Which of 12 crystals that contain calcium comes to a formation energy of -1.523 eV/atom, within 0.060 eV/atom, was determined through successive SevenNet-l3i5 calculations in SevenNet, one candidate per run.

The mean nearest-neighbour distance of each candidate is known from earlier calculations and is listed in the following table.

| candidate | mean nearest-neighbour distance (Å) |
|---|---|
| SrCaRu2O6 (P4/mmm) | 2.133 |
| SrCaScReO6 (R-3m) | 2.135 |
| CaMgSi2O6 (C2/c) | 1.746 |
| Ca6SiGeO2 (P4/mmm) | 2.555 |
| SrCaHf2O6 (Amm2) | 2.156 |
| CaSc2NbO6 (R32) | 2.014 |
| Ca2ZrSnO6 (Amm2) | 2.117 |
| SrCaCu2O4 (P4/mmm) | 2.110 |
| Ca2BrN (R-3m) | 2.632 |
| Ca2HfRuO6 (C2/m) | 2.088 |
| BaSrCa2Nb4O12 (I4mm) | 2.170 |
| CaMgGe (half-Heusler) | 2.944 |

The choice was guided by earlier results for crystals that contain calcium, in which a larger mean nearest-neighbour distance usually accompanied a higher formation energy.

The first candidate is Ca2ZrSnO6, whose formation energy comes out as -2.621 eV/atom. As the value is below the target, Ca6SiGeO2 is chosen next for its larger mean nearest-neighbour distance of 2.555 Å, and it gives -1.522 eV/atom. Its result meets the target of -1.523 eV/atom within the tolerance, which identifies it as the crystal sought.